## Crystals that contain tin: selection by Young's modulus

Objective: a Young's modulus of 57.2 GPa ± 4.0 GPa among 12 crystals that contain tin. Method: PET-MAD-S 1.6 in UPET 0.3.1, one candidate per run. Table of mean nearest-neighbour distances for all candidates, taken from earlier calculations:

```
candidate,structure,mean nearest-neighbour distance (Å)
ZrTi2Zn2Sn2,Fmmm,2.73
Hf2GeSnC2,P3m1,2.22
Si2Sn,Imma,2.46
Si5Ge4SnC2,Cm,2.13
Zr3GeSnC3,R3m,2.23
SnPbB12,P4/mmm,1.88
PtSnO2,R-3m,2.07
Ti4PdPt3Sn4,P-43m,2.67
Ge3Sn3P6N2,P-6,2.14
CsSnAs,P6_3mc,3.02
Sn2TeSe,P4/mmm,3.11
AuPtSn8,C222,2.82
```

Among crystals that contain tin, a larger mean nearest-neighbour distance has mostly gone with a lower Young's modulus in earlier results, and the search uses this to choose the next candidate.

The first candidate is Ti4PdPt3Sn4. Its Young's modulus comes out as 146.8 GPa. This is too high, so a crystal with a larger mean nearest-neighbour distance is next: Sn2TeSe, with 3.11 Å. It gives 57.5 GPa. This crystal meets the target, and no further candidates need to be checked.